This search looked for the share of K replaced by Na at which K3TaNb2O9 (Amm2) had a mean nearest-neighbour distance of 2.0426 Å, within 0.0030 Å. All runs used r2SCAN in VASP 6.6.1. Runs could be carried out only at 0, 33.3, 66.7 and 100 %.

At 100 %, the first calculation gave 2.0214 Å. The first result, obtained at the end of the available range, was too low. Only one direction was left to search, and 33.3 % was tried next. It gave 2.0662 Å. A linear estimate from the last two runs put the target at about 68 %, so we ran at 66.7 %, the closest setting available. It gave 2.0436 Å. The value fell within the tolerance around the target of 2.0426 Å, which ended the search.